For Sn (I4_1/amd), we look for the share of Sn replaced by Si at which the mean nearest-neighbour distance comes to 2.885 Å, allowing 0.030 Å either way. We use rSCAN in GPAW for each calculation. One practical point before we go on: calculations can be done only at 0, 25, 50, 75 and 100 %.

For a start, we try 100 %, which gives 2.499 Å. Here is what we know so far: the first run used the end of the range, and its value is too low. The remaining settings all lie on one side of it. Trying 50 % next, we get 2.782 Å.

With a straight line through the two latest results, we expect the target near 32 %. The nearest setting we have is 25 %, and there we get 2.894 Å. This falls within the tolerance, so the search is finished.